We have 14 films with (110) faces. We want one with an ionisation energy of 4.51 eV, give or take 0.10 eV. Each candidate is calculated separately with PBEsol in VASP. All structures had been relaxed in advance. That relaxation used PBE, a different method. For each candidate, the band gap has been calculated before. These values are collected below.

\begin{tabular}{lrrr}
\hline
candidate & crystal structure & film & band gap (eV) \\
\hline
SiO2(110) & C222\_1 & 13.2 Å & 1.520 \\
InSb(110) & – & 9 Å, Sb at the surface & 0.695 \\
CsCl(110) & rock salt & 22.5 Å & 4.190 \\
BAs(110) & zinc blende & 10.2 Å & 0.348 \\
TiC(110) & zinc blende & 10.0 Å & 0.235 \\
GeSn(110) & zinc blende & 8.8 Å, H-capped & 0.567 \\
Pb2ClOF(110) & Cmme & 8.0 Å & 2.493 \\
CsTlBrCl(110) & P4mm & 6.9 Å & 3.591 \\
Ge(110) & diamond & 10.2 Å, H-capped & 0.537 \\
CdF2(110) & fluorite & 3.9 Å & 3.091 \\
AlCuS2(110) & I-42d & 7.5 Å & 1.774 \\
Pb6SeS5(110) & P2/m & 11.1 Å & 0.805 \\
ScN(110) & rock salt & 6.4 Å & 0.914 \\
SiGe(110) & zinc blende & 7.9 Å, H-capped & 1.168 \\
\hline
\end{tabular}

Earlier work on films with (110) faces gives us a hint. If the band gap is larger, the ionisation energy is mostly higher as well. We follow this hint when choosing.

Our first choice is Ge(110). For it we obtain 4.37 eV. This result is too low. So we pick a crystal with a larger band gap. We choose Pb6SeS5(110), whose band gap is 0.805 eV. It gives 4.92 eV. By a straight line through the last two points, the target lies near 0.605 eV in band gap. GeSn(110) (0.567 eV) is nearest and gives 4.51 eV. This crystal fits. The search is over.